### Steering the uniaxial stress of WO3 (P6/mmm) with the strain along [11-20] under uniaxial stress

At what strain along [11-20] under uniaxial stress does the uniaxial stress of WO3 (P6/mmm) reach -4.550 GPa, within 0.900 GPa? Calculations with r2SCAN in the unnamed code answer the question. Runs were possible at a fixed set of values, namely -2.4, -1.2, +1.2 and +2.4 %.

At +1.2 %, the first calculation yields 4.467 GPa. A known effect guides the next step: more stretching needs more tensile stress. The value so far is too high. So the search moves to -1.2 %. That run gives -4.682 GPa. That is within the tolerance, so the search ends here. By interpolation, the value would hit -4.550 GPa exactly at roughly -1.17 %.